This entry determines the number of layers at which the band gap of PtS2 (CdI2 type) reaches 0.8 eV, within 0.1 eV, using PBE+D3(BJ) calculations in the unnamed code. Of all possible settings, only 1, 2, 3 and 4 layers are covered by calculations.

A first calculation at 3 layers returns 0.6 eV. Too low, and with only one point the trend is unknown. A run at 4 layers gives 0.4 eV. Going the other way, to 1 layer, gives 1.8 eV. Between 1 layer and 3 layers the target must be crossed. At 2 layers, in that interval, the result is 0.8 eV. The search is complete after four runs, since the result lies within the tolerance.